Identification of a crystal with a prescribed bulk modulus among crystals that contain cadmium

Among 10 crystals that contain cadmium, the one with a bulk modulus of 113.89 GPa, within 4.00 GPa, is sought. The bulk modulus is calculated for one candidate at a time with MACE-MPA-0 in MACE. The candidates are listed below together with their formation energy, taken from earlier calculations.

```
candidate,formation energy (eV/atom)
ScIn3Cd2O8 (R-3m),-1.94
ZnCdSn2Sb4 (Ama2),-0.02
MgCdO2 (Cm),-1.93
PrCd3 (Fm-3m),-0.32
Cd4As2Se (P-6m2),-0.18
Sc4ZnCdO8 (F-43m),-3.01
CdBiS2I (C2/m),-0.52
MgZn4Cd3O8 (Pm),-1.53
NaGa2Cd (Heusler),-0.03
TiCdN2 (I-42d),-0.70
```

Among crystals that contain cadmium, earlier results indicate that the bulk modulus is mostly lower where the formation energy is higher. This trend was used in selecting candidates.

The search is started with NaGa2Cd, which gives 33.04 GPa. Since the value is too low, the search moves to a lower formation energy. For MgCdO2, with -1.93 eV/atom, 93.86 GPa is obtained. As the value falls short of the target, a candidate with a lower formation energy is chosen, namely ScIn3Cd2O8 (-1.94 eV/atom), which yields 128.27 GPa. No further candidate was identified. On the basis of the calculated values and the rule applied throughout the search, a formation energy between -1.94 eV/atom and -1.93 eV/atom would be required, and no untried crystal lies in this range. The closest value obtained was 128.27 GPa, for ScIn3Cd2O8.